I search 12 films with (111) faces for a work function of 4.563 eV ± 0.060 eV, calculating one candidate after another with LDA in VASP. The table below lists the mean nearest-neighbour distance of every candidate, taken from earlier calculations.

```
candidate       crystal structure                     film  mean nearest-neighbour distance (Å)
In4Au3Sn2(111)                  –  11 Å, Sn at the surface                                 2.82
Mg9CdBi2(111)                   –   8 Å, Bi at the surface                                 3.05
FeNi3(111)             Cu3Au type                    4.0 Å                                 2.36
Au3Pt2(111)                     –  12 Å, Pt at the surface                                 2.81
PtSn2(111)               fluorite                    7.6 Å                                 2.75
Mg9CdAg2(111)                   –   8 Å, Ag at the surface                                 2.98
Al3Co(111)                      –  11 Å, Al at the surface                                 2.53
NiSi2(111)               fluorite                   15.5 Å                                 2.30
Fe(111)                       bcc                   12.7 Å                                 2.31
In4Au3Si2(111)                  –  11 Å, Si at the surface                                 2.78
In2Au(111)                      –  11 Å, In at the surface                                 2.80
W(111)                        bcc                    7.4 Å                                 2.56
```

I rely on a trend from earlier results for films with (111) faces: those whose mean nearest-neighbour distance is larger mostly have a work function that is smaller.

Starting with FeNi3(111), I obtain 5.417 eV. That is too high, so I turn to a crystal with a larger mean nearest-neighbour distance: PtSn2(111), at 2.75 Å. It gives 4.479 eV. Below the target, so the next candidate should have a smaller mean nearest-neighbour distance. W(111), at 2.56 Å, gives 4.602 eV. This crystal meets the target, which ends the search after three runs.